**Finding a crystal with a chosen formation energy among crystals of space group Pm that contain tellurium**

Among 11 crystals of space group Pm that contain tellurium, we look for a formation energy of -0.30 eV/atom. Anything within 0.02 eV/atom will do. The formation energy comes from MACE-MPA-0+D3(BJ) calculations in MACE 0.3.16, done for one candidate after another. We already know the mean nearest-neighbour distance of every candidate from earlier calculations. Here they are.

| candidate | mean nearest-neighbour distance (Å) |
|---|---|
| Al4Ga2In2Te3Se5 | 2.5169 |
| Mo4Te6SeS | 2.6223 |
| W3MoTe2Se2S4 | 2.4828 |
| LiInBi7SbTe14 | 3.0389 |
| Na2Sb2TeSe3 | 2.9071 |
| Ga4Te2SeS | 2.4632 |
| GaIn7Te4Se4 | 2.6948 |
| Sb8Te5SeS6 | 2.6690 |
| Zn4Te3Se | 2.5535 |
| BiSb3Te6 | 3.0363 |
| Bi3SbTe4Se2 | 2.9942 |

In earlier results for crystals of space group Pm that contain tellurium, mean nearest-neighbour distance and formation energy mostly rise together. So we pick candidates by their mean nearest-neighbour distance.

Candidate one is Zn4Te3Se, with a result of -0.45 eV/atom.

Since the value is too low, a crystal with a larger mean nearest-neighbour distance is chosen next. This is GaIn7Te4Se4, with 2.6948 Å, and it gives -0.38 eV/atom.

Fit a straight line to the last two points. The target falls at a mean nearest-neighbour distance of roughly 2.8563 Å. We pick Na2Sb2TeSe3 (2.9071 Å), the nearest one left. We get -0.63 eV/atom.

Na2Sb2TeSe3 did not behave as the rule of thumb predicts. Its result lies further from the target. So more than the mean nearest-neighbour distance is at play. On to the next step. With the result below the target, the search moved to LiInBi7SbTe14, whose mean nearest-neighbour distance is larger at 3.0389 Å, and obtained -0.30 eV/atom.

We have found the crystal we were looking for. The search is over.